Out of 12 crystals of three elements, one with an effective electron mass of 0.176 mₑ is sought, within 0.020 mₑ. Each candidate is calculated in turn with PBE in VASP 6.6.1. The table below gives the band gap of every candidate, taken from earlier calculations.

| candidate | band gap (eV) |
|---|---|
| TiOsTe (half-Heusler) | 0.411 |
| CsLi3S2 (P-3m1) | 2.709 |
| K2BaS2 (P-3m1) | 2.671 |
| BaCO3 (Pnma) | 4.314 |
| Sb2Te2S (P2_1/m) | 0.358 |
| Na3BrCl2 (Immm) | 4.428 |
| Sc3InN4 (Pm-3m) | 0.506 |
| AgSbS2 (C2/c) | 1.354 |
| YAgSe2 (P3m1) | 0.843 |
| HfTi2O6 (C222) | 3.678 |
| K2IBr (P4/mmm) | 3.125 |
| BiAsO4 (Cmcm) | 1.920 |

Previous results for crystals of three elements suggest a link: a larger band gap mostly comes with a larger effective electron mass. The choice of candidates follows this. CsLi3S2 is calculated first. The result is 0.440 mₑ. The result is above the target. A crystal with a smaller band gap is next, AgSbS2 at 1.354 eV, and it gives 0.603 mₑ. The value for AgSbS2 moved the wrong way. The rule of thumb based on the band gap is only a guide, and the search continues. Since the value is too high, Sb2Te2S is chosen next for its smaller band gap, 0.358 eV. It gives 0.172 mₑ. That matches the target of 0.176 mₑ, so this is the crystal sought. The search stops here.